# Pressure needed for a target band gap in Mg4CBr4 (I4/mmm)

The question is which pressure brings the band gap of Mg4CBr4 (I4/mmm) to 1.12 eV, within 0.02 eV. It is answered with LDA+SOC in GPAW. The structures used here come from an earlier relaxation with r2SCAN. The data set covers 0, 1.5, 3 and 6 GPa and no other settings.

The first run, at 0 GPa, gives 0.82 eV. At the end setting of the first run, the value was too low. So the search can only move one way. 3 GPa comes next, with a result of 0.98 eV. By a straight line through the last two points, the target lies at about 5.6 GPa. Nearest setting: 6 GPa. Result: 1.13 eV. The result is within the tolerance, so no further run is needed.

Each run described above appears in the table below, in order.

```
pressure (GPa)  band gap (eV)
0                        0.82
3                        0.98
6                        1.13
```